The biaxial strain in the (001) plane that brings the minimum direct gap of SnCl4 (P2/c) to 1.815 eV ± 0.002 eV is sought, using rev-vdW-DF2 in CP2K 2026.2. The available settings are limited to -4.5, -3, -1.5 and 0 %. No other values can be run.

The first run, at 0 %, gives 1.831 eV. The first run already used a setting at the end of the range, and its value came out too high. That leaves only the settings on one side of it, so the next run uses −3 %. It gives 1.811 eV. The target lies between the results at −3 % and 0 %. The next run, at −1.5 %, gives 1.816 eV. The result lies within the tolerance, and no further runs are needed.